Here we search 11 films that contain magnesium for a net spin moment per atom of 0.652 μB, allowing 0.040 μB. The calculations use PBEsol in Quantum ESPRESSO 7.5 and treat one candidate at a time. From earlier calculations, the mean nearest-neighbour distance of each candidate is already known. The values are listed below.

```json
[
  {"candidate": "MgCoF4(010)", "crystal structure": "Cmmm", "film": "6.6 Å", "mean nearest-neighbour distance (Å)": 1.9478},
  {"candidate": "MgFe2O3(001)", "crystal structure": "I4/mmm", "film": "6.4 Å", "mean nearest-neighbour distance (Å)": 2.1002},
  {"candidate": "MgMnGe(100)", "crystal structure": "P4/nmm", "film": "5.7 Å", "mean nearest-neighbour distance (Å)": 2.5253},
  {"candidate": "MgCo2O3(001)", "crystal structure": "–", "film": "12 Å, Mg at the surface", "mean nearest-neighbour distance (Å)": 2.0486},
  {"candidate": "Mg5Mn2Zn3O10(001)", "crystal structure": "–", "film": "11 Å, Mn at the surface", "mean nearest-neighbour distance (Å)": 2.1041},
  {"candidate": "MgMnS2(001)", "crystal structure": "–", "film": "10 Å, Mn at the surface", "mean nearest-neighbour distance (Å)": 2.5002},
  {"candidate": "MgNiO2(11-20)", "crystal structure": "R-3m", "film": "8.9 Å", "mean nearest-neighbour distance (Å)": 2.0203},
  {"candidate": "MgFeF4(010)", "crystal structure": "Cmmm", "film": "10.2 Å", "mean nearest-neighbour distance (Å)": 1.9685},
  {"candidate": "Mg2MnB6(001)", "crystal structure": "C2/m", "film": "18.4 Å", "mean nearest-neighbour distance (Å)": 1.9147},
  {"candidate": "KMgNiIO6(11-20)", "crystal structure": "P312", "film": "5.2 Å", "mean nearest-neighbour distance (Å)": 1.9535},
  {"candidate": "MgCo3O4(100)", "crystal structure": "C2/m", "film": "9.5 Å", "mean nearest-neighbour distance (Å)": 1.9575}
]
```

In earlier results for films that contain magnesium, crystals whose mean nearest-neighbour distance is larger mostly have a net spin moment per atom that is larger. This gives us a reasonable order in which to try the candidates.

For MgMnS2(001), the first crystal we calculate, the net spin moment per atom is 1.219 μB. This is too high, so we turn to a crystal with a smaller mean nearest-neighbour distance: MgFe2O3(001), whose mean nearest-neighbour distance is 2.1002 Å. It gives 1.314 μB. With MgFe2O3(001), the value moved away from the target rather than towards it. The mean nearest-neighbour distance alone does not settle the question, so the search continues. We are above the target, and a crystal with a smaller mean nearest-neighbour distance comes next: Mg2MnB6(001), at 1.9147 Å. Its result is 0.269 μB. From a linear estimate based on the last two runs, the target should lie at a mean nearest-neighbour distance near 1.9827 Å. The closest candidate left is MgFeF4(010), with 1.9685 Å. Its result is 0.667 μB. This is close enough to the target, so we have found the crystal in question.